Adjusting pressure to reach a set lattice parameter a for Sn (diamond)

Search over the pressure for Sn (diamond), target lattice parameter a 6.520 Å, tolerance 0.005 Å. Method r2SCAN, program VASP. Available settings for the runs: 0, 0.5, 1 and 2 GPa. No other values can be run.

At 0 GPa the first run gives 6.568 Å. Value too high at this point. Because pressure usually shortens the lattice parameters, the correction points toward 1 GPa. Run at 1 GPa: 6.520 Å. That meets the target 6.520 Å within tolerance. Search stopped after two runs.